# Locating a wanted effective electron mass among sheets that contain zirconium

The effective electron mass of 10 sheets that contain zirconium is calculated one by one with r2SCAN+D3(BJ) in GPAW until one comes within 0.010 mₑ of 0.676 mₑ.

Earlier calculations give the following minimum direct gap for each of the candidates.

| candidate | form | minimum direct gap (eV) |
|---|---|---|
| Zr2HfSe6 | 3 layers | 1.489 |
| ZrSn3Se8 | single layer | 0.555 |
| Zr2PtSnS8 | single layer | 1.340 |
| ZrS2 | single layer | 2.027 |
| ZrHf3Se3S5 | single layer | 1.152 |
| ZrHfTiS6 | single layer | 1.395 |
| ZrSn2S6 | 2 layers | 1.682 |
| ZrMo2O8 | single layer | 3.771 |
| ZrSeS | 5 layers | 1.411 |
| ZrHfSn2S8 | 2 layers | 1.849 |

For sheets that contain zirconium, earlier results indicate that the minimum direct gap and the effective electron mass tend to rise together: a larger minimum direct gap mostly means a larger effective electron mass. The choice of candidates follows this.

The first candidate is ZrSeS, and its effective electron mass comes out as 0.491 mₑ.

This is below the target, and ZrS2 is chosen next for its larger minimum direct gap of 2.027 eV. It yields 0.521 mₑ.

The result lies below the target. The next candidate therefore has a larger minimum direct gap: ZrMo2O8, at 3.771 eV, which gives 0.668 mₑ.

With this, the search has found the crystal it was looking for after three runs.